## Tuning Cd2TeS (P3m1) to a chosen minimum optical phonon frequency by varying the biaxial strain in the (0001) plane

We want to find the biaxial strain in the (0001) plane that brings the minimum optical phonon frequency of Cd2TeS (P3m1) to 17 cm⁻¹, give or take 1 cm⁻¹, using PET-OMAD-S in UPET. Runs can be done at -0.75, 0, +0.75 and +1.5 %, but not at any setting in between or beyond.

At +1.5 %, the first result is 32 cm⁻¹. The first run used the setting at one end of the range, and its value came out too high. That leaves only settings on one side, so the next run uses 0 %. It gives 28 cm⁻¹.

Still short of the target in the same direction, we continue to −0.75 %, which gives 17 cm⁻¹. That is close enough to the target of 17 cm⁻¹, so the search ends after three runs.